To identify which of 14 films that contain silicon had a work function of 4.3 eV within 0.1 eV, the candidates were calculated individually with PBEsol in the unnamed plane-wave code. Values of the mean nearest-neighbour distance for each candidate were available from earlier calculations and are listed in the following table.

| candidate | crystal structure | film | mean nearest-neighbour distance (Å) |
|---|---|---|---|
| NiPdSi(010) | Amm2 | 16.9 Å | 2.33 |
| PdPtSi2(010) | Pmc2_1 | 18.0 Å | 2.40 |
| NiSi(100) | Pnma | 10.2 Å | 2.26 |
| NiPtSi(100) | I-4m2 | 5.8 Å | 2.33 |
| TaSi2(11-20) | P6_222 | 6.4 Å | 2.53 |
| Si5Ge4C(100) | Imm2 | 7.5 Å | 2.18 |
| LaCeFe2Si2(100) | – | 8 Å, Ce at the surface | 2.44 |
| WSiC2(11-20) | R3m | 4.6 Å | 1.87 |
| CoNiSiGe(010) | Pmn2_1 | 10.5 Å | 2.29 |
| Hf2TaSi2(100) | P4/mbm | 16.9 Å | 2.56 |
| Ta2Si(100) | I4/mcm | 9.2 Å | 2.58 |
| Co2NiSi6(11-20) | P-3m1 | 7.5 Å | 2.29 |
| Pd5PtSi3(010) | Amm2 | 16.7 Å | 2.42 |
| Hf3Si2(101) | P4/mbm | 8.0 Å | 2.60 |

For films that contain silicon, previous results indicated that the mean nearest-neighbour distance and the work function mostly moved in opposite directions, those with a larger mean nearest-neighbour distance having a smaller work function. This informed the selection.

For Pd5PtSi3(010), the first candidate, the calculated work function was 4.8 eV.

To lower the result, a candidate with a larger mean nearest-neighbour distance was selected, namely Hf3Si2(101) (2.60 Å). It gave 3.8 eV.

A linear estimate based on the last two results gave a mean nearest-neighbour distance of about 2.51 Å. The candidate TaSi2(11-20), with 2.53 Å, was closest and resulted in 4.3 eV.

With this result the search was complete, as the crystal met the target.